To find the biaxial strain in the (100) plane that brings the maximum zone-centre phonon frequency without LO shift of Al2NiCu (P4/mmm) to 360.0 cm⁻¹ (within 0.9 cm⁻¹), I ran a series of PBEsol calculations in VASP 6.6.1. I can only run the calculations at -1, -0.5, 0, +0.5 and +1 %, so the answer has to come from one of those settings.

I started at 0 % and got 356.0 cm⁻¹.

That is too low, and one run doesn't tell me which way to go, so I made a second run at -1 %. It gives 364.4 cm⁻¹.

The straight line through the last two results hits the target around -0.48 %. The closest setting is -0.5 %, and that gives 360.6 cm⁻¹.

That is within the tolerance, so I stopped there.